To determine the biaxial strain in the (0001) plane that gives Ga3InSbN3 (P3m1) a volume per atom of 15.78 Å³ (within 0.05 Å³), I performed calculations with GFN1-xTB in tblite. Calculations are available only at the following settings: -2, -1, 0, +1 and +2 %.

The first run, at 0 %, gives 15.57 Å³.
The value so far is too low. Since stretching a crystal usually gives it more volume, I move to +1 %, which gives 15.80 Å³.
This meets the target of 15.78 Å³ within the tolerance, which concludes the search.
By interpolation, the setting that gives exactly 15.78 Å³ lies near +0.91 %.